Target: a volume per atom of 20.697 Å³ for Zn5CdS6 (P3m1), within 0.070 Å³. Setting varied: biaxial strain in the (0001) plane. Method: MACE-MPA-0 in MACE. Values are available at -1.5, 0, +1.5 and +3 %. Other settings have no entries.

The first run, at 0 %, gives 21.181 Å³. The last value was too high. It is known that stretching a crystal usually gives it more volume. The next run therefore uses -1.5 %, and the result is 20.739 Å³. This is within the tolerance. The search ends here.